Here is how I searched the 9 crystals that contain indium for one with a band gap of 0.44 eV, to within 0.02 eV. Each band gap was calculated separately with vdW-DF-cx in VASP. I should add that the structures used here had already been relaxed with PBE+D3(BJ).

For every candidate the mean atomic mass was already available, as the table below shows.

| candidate | structure | mean atomic mass (u) |
|---|---|---|
| In3Se2S | Cm | 89.1 |
| InS | R3m | 73.4 |
| InBi2SbTe4S2 | Pm | 122.9 |
| InBi2SbS6 | Cm | 84.7 |
| In2SeS | P-3m1 | 85.2 |
| VInTe4 | P-6m2 | 112.7 |
| GaIn3Te2Se2 | Cm | 103.4 |
| In2Cd2O5 | P-3m1 | 59.4 |
| In2S3 | P-3m1 | 65.2 |

Earlier results for crystals that contain indium show that those with a higher mean atomic mass mostly have a smaller band gap, and I used this to guide the choice. I started with VInTe4, whose band gap came out at 0.00 eV. That is too low, so next I took a crystal with a lower mean atomic mass: InS, whose mean atomic mass is 73.4 u. It gave 0.65 eV. From a straight line through the last two results I estimated a mean atomic mass of about 86.1 u, and In2SeS, at 85.2 u, was the closest one still untried. Its result was 0.48 eV. The last two results, joined by a straight line, point to a mean atomic mass of about 88.0 u. Among the remaining crystals In3Se2S is closest, with 89.1 u, and it gave 0.42 eV. That makes this crystal the one being looked for, and the search stops here.